# A target elastic constant C11: choosing among crystals of space group R3m

To find which of 13 crystals of space group R3m has an elastic constant C11 of 120.4 GPa, within 7.0 GPa, we run PBEsol calculations in VASP on one candidate at a time.

Each candidate's mean nearest-neighbour distance is known from earlier calculations and is shown below.

```
candidate	mean nearest-neighbour distance (Å)
ZnSnN2	2.04
GaBP2	2.07
MgCdSe2	2.59
Hg2TeS	2.61
Cd4Te2SeS	2.65
Na2Li2SeS	2.68
NbAg3Te3Se	2.60
InSiP	2.42
Al7Sb2As4P	2.47
K2IBrO6	1.98
CsGeCl3	2.69
Al5Sb3P2	2.49
GaInBiAs	2.57
```

Among crystals of space group R3m, a larger mean nearest-neighbour distance mostly goes with a lower elastic constant C11, according to earlier results. This helps us choose.

We start with GaBP2. Its elastic constant C11 comes out as 212.8 GPa. This lies above the target. A crystal with a larger mean nearest-neighbour distance comes next, namely InSiP (2.42 Å), and the result is 126.3 GPa. This crystal meets the target within the tolerance, and the search ends after two runs.